Task: among 12 crystals that contain lead, find one with a bulk modulus of 47 GPa to within 2 GPa. Candidates are calculated one after another with PET-OMat-S in UPET 0.3.1. Below is the mean nearest-neighbour distance per candidate, as found in earlier calculations.

| candidate | structure | mean nearest-neighbour distance (Å) |
|---|---|---|
| Sn2Pb2Te3Se | I4/mmm | 3.1518 |
| Si4Ge5Pb | R3m | 2.4551 |
| Si2GeSn2Pb | P3m1 | 2.6699 |
| GeSn2Pb | I2_12_12_1 | 2.7855 |
| SiSn2Pb | R3m | 2.7161 |
| LiPb | CsCl type | 3.0888 |
| GePb5C4 | Imm2 | 2.3755 |
| Ru2PbAs2H2O10 | C2/m | 1.6466 |
| PbO | rock salt | 2.6305 |
| WMoPb2O8 | I-4 | 1.9471 |
| HgPb2Te2Se | I4/mmm | 2.8453 |
| CaSn2Pb | P4/mmm | 3.3773 |

Among crystals that contain lead, a larger mean nearest-neighbour distance mostly goes with a lower bulk modulus in earlier results. We use that to guide the choice.

Run 1 is LiPb, and the bulk modulus comes out as 33 GPa.

Below target. Next is SiSn2Pb, with a smaller mean nearest-neighbour distance (2.7161 Å). Result: 37 GPa.

The linear estimate points to a mean nearest-neighbour distance of about 1.7843 Å. Closest among the rest is Ru2PbAs2H2O10, with 1.6466 Å. Result: 86 GPa.

Linear estimate: a mean nearest-neighbour distance of about 2.4978 Å. The nearest remaining candidate is Si4Ge5Pb at 2.4551 Å, which gives 60 GPa.

Since the value exceeds the target, the next candidate is Si2GeSn2Pb, whose mean nearest-neighbour distance is larger at 2.6699 Å. Its result is 46 GPa.

Si2GeSn2Pb does it, with 46 GPa. That is five runs in total.